Which of 10 crystals that contain tin has a band gap of 2.65 eV, within 0.09 eV? Candidates are calculated one after another with PBE0 in PySCF. All structures were first relaxed with PBEsol.

Below, the candidates appear with their mean atomic mass, which is known in advance.

| candidate | mean atomic mass (u) |
|---|---|
| SnPb3S4 (P4/mmm) | 108.6 |
| SnS (Pnma) | 75.4 |
| Si3SnC4 (Pmm2) | 31.4 |
| SiSn (Imm2) | 73.4 |
| ZnSnSb2 (I-42d) | 106.9 |
| SnSiO4 (Cmmm) | 35.1 |
| GeSnTe2 (Cm) | 111.6 |
| ZnSnAsP (I2_12_12_1) | 72.5 |
| Ge3SnTe4 (Cmmm) | 105.9 |
| RbKSn2O3 (R-3m) | 58.6 |

Earlier results for crystals that contain tin show that those with a higher mean atomic mass mostly have a smaller band gap. This guides the choice among the candidates.

A first calculation, for SnPb3S4, yields 0.48 eV.

Since the result falls short of the target, RbKSn2O3 follows, its mean atomic mass being lower at 58.6 u. The result is 2.39 eV.

With the result too low, SnSiO4 is chosen for its lower mean atomic mass of 35.1 u. It returns 4.48 eV.

No match was found. Judging by the results gathered and the rule used to steer the search, the expected mean atomic mass lies between 35.1 u and 58.6 u, but none of the candidates not yet tried falls within it. Of the crystals computed, RbKSn2O3 came closest, at 2.39 eV.